One candidate at a time, r2SCAN+D3(BJ) runs in GPAW 26.7.0 look for a crystal among 10 crystals with the rock-salt structure with an effective hole mass of 0.907 mₑ, within 0.040 mₑ. Each candidate's minimum direct gap, taken from earlier calculations:

```
candidate,minimum direct gap (eV)
KI,4.68
CuBr,1.79
RbBr,4.96
AgCl,3.64
AgBr,3.26
SrSe,3.24
KCl,5.98
BaS,2.64
NaCl,6.11
NaBr,5.08
```

Since a larger minimum direct gap has mostly meant a larger effective hole mass for crystals with the rock-salt structure in earlier results, the next candidate is picked by its minimum direct gap. The first candidate, AgBr, gives 0.558 mₑ. The result is too low. Next comes RbBr, whose minimum direct gap is larger (4.96 eV). It gives 1.465 mₑ. Linear estimate: a minimum direct gap of about 3.91 eV. Nearest remaining candidate AgCl (3.64 eV), result 0.692 mₑ. Since the result falls short of the target, the next candidate is chosen with a larger minimum direct gap. This is KI, with a minimum direct gap of 4.68 eV, and its calculation yields 1.054 mₑ. Search closed without a match. The results so far and the search rule place the wanted crystal at a minimum direct gap between 3.64 eV and 4.68 eV, but none of the untried candidates falls in that range. The closest result was that of KI, at 1.054 mₑ.